# Selection among crystals that contain samarium by degree of spin polarisation near the Fermi level

The task is to find, among 11 crystals that contain samarium, one with a degree of spin polarisation near the Fermi level of 99 % ± 2 %. The candidates are calculated one after another with PBEsol in the unnamed code.

Earlier calculations give the following values of mean nearest-neighbour distance for the candidates.

| candidate | structure | mean nearest-neighbour distance (Å) |
|---|---|---|
| SmGd | NiAs type | 3.5784 |
| NdSm | NiAs type | 3.5595 |
| SmGa3Pt | I-4m2 | 2.6426 |
| SmMn2Si2 | I4/mmm | 2.4792 |
| PaBa2SmO6 | Fm-3m | 2.3563 |
| SmCdPd | P-62m | 2.8899 |
| NdSmMg2 | Heusler | 3.3623 |
| SmCoAsF | P4/nmm | 2.3819 |
| NdSmZn2 | Heusler | 3.1271 |
| SmClO | P4/nmm | 2.5400 |
| Li2NdSm | Heusler | 3.3142 |

For crystals that contain samarium, earlier results suggest that a larger mean nearest-neighbour distance usually comes with a lower degree of spin polarisation near the Fermi level, so the choice follows that trend.

First, SmGa3Pt is calculated, with a degree of spin polarisation near the Fermi level of 79 %.

Since the value falls short of the target, we turn to a crystal with a smaller mean nearest-neighbour distance, PaBa2SmO6 (2.3563 Å). Its result is 100 %.

Its result lies within the tolerance, so this is the crystal that was looked for.